# Determination of the biaxial strain in the (0001) plane at which Si3Ge (R3m) reaches a specified mean nearest-neighbour distance

The following runs, performed with PBE in VASP, seek the biaxial strain in the (0001) plane that brings the mean nearest-neighbour distance of Si3Ge (R3m) to 2.393 Å, with a tolerance of 0.001 Å. Calculations are available only at the following settings: 0, +1.5, +3 and +4.5 %.

The first run, at 0 %, gives 2.380 Å. So far the result is too low. It is known that stretching a crystal usually moves its atoms apart. The search therefore moves to +1.5 %, which yields 2.393 Å. With this result inside the tolerance, the search is complete after two runs.